**Selection among crystals of space group Cmmm that contain tellurium by density**

Problem: from 11 crystals of space group Cmmm that contain tellurium, find a crystal with a density of 5.63 g/cm³ (tolerance 0.10 g/cm³). The density is computed with PBE in VASP for one candidate at a time.

For all candidates the mean atomic mass is known in advance:

```
candidate  mean atomic mass (u)
TiSn2Te4                 113.67
BeTeS4                    44.14
NbVTe4                   109.04
TeO5                      34.60
K4TeBr2                   63.40
PbTe                     167.40
Be3TeSe2                  52.10
Sc2GeTe5                 100.07
SnTe2                    124.64
Ge3Te2S                   84.19
Mn2Te3S                   87.46
```

The choice is guided by a trend seen in earlier results for crystals of space group Cmmm that contain tellurium: where the mean atomic mass is higher, the density is mostly higher.

1. The search begins with PbTe, and the result is 8.71 g/cm³.
2. Since the value exceeds the target, we turn to a crystal with a lower mean atomic mass, Mn2Te3S (87.46 u). Its result is 5.20 g/cm³.
3. A straight line through the last two results puts the target at a mean atomic mass of about 97.25 u. Of the remaining candidates, Sc2GeTe5 comes nearest (100.07 u) and gives 5.00 g/cm³.
4. Against the rule of thumb, Sc2GeTe5 lies further from the target than the previous candidate. Factors other than the mean atomic mass also play a part. The search continues. Since the value falls short of the target, we turn to a crystal with a higher mean atomic mass, TiSn2Te4 (113.67 u). Its result is 5.56 g/cm³.

The search ends here after four runs: this crystal meets the target.